Search for a target volume per atom among crystals that contain strontium

This record addresses the following question: which of 9 crystals that contain strontium has a volume per atom of 14.7 Å³, within 0.2 Å³? The volume per atom is calculated for one candidate at a time with SevenNet-0 in SevenNet.

The mean atomic mass, known for all candidates, is given in the table below.

| candidate | mean atomic mass (u) |
|---|---|
| SrCaNi8Sn4 (I422) | 76.6 |
| SrSeO4 (F-43m) | 38.4 |
| Sr2CaTi2O7 (I4mm) | 35.3 |
| Sr2ZrHfO6 (C2/m) | 54.1 |
| SrHfO3 (I4/mcm) | 62.8 |
| Sr2ZrTiO6 (P4/mcc) | 41.0 |
| SrHfZn2 (P4/mmm) | 99.2 |
| BaSrRu2O6 (Imm2) | 52.3 |
| Sr2CdPdO4 (P4/mmm) | 57.3 |

Among crystals that contain strontium, a higher mean atomic mass has mostly gone with a larger volume per atom in earlier results, and the search uses this as a guide.

Sr2CaTi2O7 is taken first. Its volume per atom comes out as 12.9 Å³. Too low, so the search moves to a higher mean atomic mass. BaSrRu2O6, with 52.3 u, gives 13.0 Å³. Since the result is below target, SrHfO3 is chosen for its higher mean atomic mass of 62.8 u. It gives 13.9 Å³. A straight line through the last two results puts the target at a mean atomic mass of about 72.1 u. Of the remaining candidates, SrCaNi8Sn4 comes nearest (76.6 u) and gives 17.0 Å³. After four runs, the search is complete and has not found the wanted crystal. The interval from 62.8 u to 76.6 u is where its mean atomic mass is expected to lie, judging by the results so far and the search rule, yet no remaining candidate falls inside it. The value closest to the aim of 14.7 Å³ was 13.9 Å³, obtained for SrHfO3.